Which of 12 crystals of space group C2/m that contain platinum has a density of states near the Fermi level of 0.29 states/eV per atom, within 0.02 states/eV per atom? To find out, I calculated the density of states near the Fermi level of the candidates one at a time with r2SCAN in VASP 6.6.1. Below is the mean atomic mass of every candidate, which did not need to be calculated:

| candidate | mean atomic mass (u) |
|---|---|
| Cu5Pt | 85.5 |
| Hf4CdPt | 170.2 |
| Pt2W3Si4 | 117.1 |
| Cu3Pt | 96.4 |
| PtRu2 | 132.4 |
| Pt4SiGe | 146.8 |
| Hf4ZnPt | 162.4 |
| TaPt5 | 192.7 |
| CuPt | 129.3 |
| Na4PtRuSb4 | 87.5 |
| MgHf4Pt | 155.6 |
| Ag2Pt3 | 160.2 |

To choose the next candidate, I relied on earlier results for crystals of space group C2/m that contain platinum: those with a higher mean atomic mass mostly show a higher density of states near the Fermi level.

1. The first candidate was Cu3Pt, for which the density of states near the Fermi level came out as 0.34 states/eV per atom.
2. The result being too high, the next candidate was Na4PtRuSb4, which has a lower mean atomic mass (87.5 u). It gave 0.35 states/eV per atom.
3. With Na4PtRuSb4 the result moved the wrong way, contrary to expectation from the mean atomic mass. Other factors evidently play a part, and I carried on with the search. To bring the value down, the next crystal needed a lower mean atomic mass. I took Cu5Pt, with 85.5 u, and the result was 0.30 states/eV per atom.

That result identifies the crystal I was looking for, and no further candidates were examined.